## Tuning the minimum direct gap of TiSiC2 (P3m1) by biaxial strain in the (0001) plane

The target was a minimum direct gap of 1.073 eV for TiSiC2 (P3m1), with a tolerance of 0.003 eV, and the setting to find was the biaxial strain in the (0001) plane. All runs used PBE+D2 in ABINIT 10.8.3. The calculations could only be run at -0.75, 0, +0.75 and +1.5 %.

Starting at -0.75 %, I got 1.000 eV. The result from the first run, made at an end setting, was too low. Because no setting existed past that end, the search could only continue in one direction, and 0 % gave 1.074 eV. That matched the target of 1.073 eV within the tolerance, so I stopped. Interpolating between the runs, exactly 1.073 eV would have been reached at about -0.010 %.